The aim is to find, among 11 crystals of 5 elements, one with a band gap of 1.230 eV, to within 0.050 eV. The band gap is calculated with HSE06 in VASP 6.6.1, one candidate at a time.

Known values of mean atomic mass for all candidates are as follows.

| candidate | mean atomic mass (u) |
|---|---|
| Cd2Ag4GeSnS8 (Pm) | 69 |
| Al5Ga2InSb4As4 (P1) | 73 |
| Na2InH4ClO4 (P4/nmm) | 22 |
| Ba2Ca2BiSbS (I4mm) | 103 |
| CdCu2SnSe2S2 (Amm2) | 73 |
| BeCu2GeTeSe3 (P1) | 72 |
| ZnCu2GeSe2S2 (C2) | 61 |
| ZnBeGeSnP4 (Aem2) | 49 |
| Al8Ga2SbAs5P4 (C2) | 49 |
| MgAg2SnTe3S (Cc) | 97 |
| Mg2ZnAl3Sb3Te3 (Cm) | 79 |

The choice is guided by earlier results for crystals of 5 elements: where the mean atomic mass is higher, the band gap is mostly smaller.

First comes MgAg2SnTe3S. Its band gap is 0.860 eV. As the value is below the target, Al5Ga2InSb4As4 is chosen next for its lower mean atomic mass of 73 u. It yields 0.672 eV. Al5Ga2InSb4As4 runs against the expected trend and moves away from the target. Other factors besides the mean atomic mass play a part. The search continues. As the value is below the target, ZnCu2GeSe2S2 is chosen next for its lower mean atomic mass of 61 u. It yields 1.331 eV. A linear estimate from the last two results places the target near a mean atomic mass of 63 u. The closest remaining candidate is Cd2Ag4GeSnS8, at 69 u, which gives 1.640 eV. Against the rule of thumb, Cd2Ag4GeSnS8 lands further from the target. The mean atomic mass alone does not decide the outcome, and the search goes on. As the value is above the target, BeCu2GeTeSe3 is chosen next for its higher mean atomic mass of 72 u. It yields 1.230 eV. That matches the target of 1.230 eV within the tolerance, so this is the crystal looked for, found after five runs.